Pressure and the lattice parameter a of ZrTiS4 (P-4m2)

Problem: determine the pressure that gives ZrTiS4 (P-4m2) a lattice parameter a of 4.1932 Å ± 0.0080 Å. Method: r2SCAN, as run in the unnamed code. Runs can be carried out at 0, 4, 8, 12 and 16 GPa, and at no other setting.

The search starts at 0 GPa. The result there is 4.3120 Å. So far the value is too high. It is known that pressure usually shortens the lattice parameters. The search therefore moves to 8 GPa, with the result 4.2251 Å. From a linear estimate based on the last two runs, the target should be reached at roughly 10.9 GPa. The nearest available setting is 12 GPa, so the next run is made there. It gives 4.1886 Å. Since this value is within the tolerance, no further run is needed. In total, the search took three runs.